The target is a density of 8.35 g/cm³ for LaLuBiAs (R3m). A deviation of up to 0.02 g/cm³ is acceptable. We change the biaxial strain in the (0001) plane and calculate with PBEsol in CP2K 2026.2. Keep in mind that only a few settings are available. They are -1.5, 0, +1.5 and +3 %.

The first run is at 0 %. It gives 8.59 g/cm³. The current value is too high. Here the physics helps, since stretching a crystal usually lowers its density. The next setting is therefore +1.5 %. It gives 8.47 g/cm³. From the last two runs, a linear estimate gives about +3.0 %. The nearest available setting is +3 %. It yields 8.36 g/cm³. This result is within the tolerance. No more runs are needed.

Every run we made so far appears in the table below. The runs are listed from first to last.

| strain (%) | density (g/cm³) |
|---|---|
| 0 | 8.59 |
| 1.5 | 8.47 |
| 3 | 8.36 |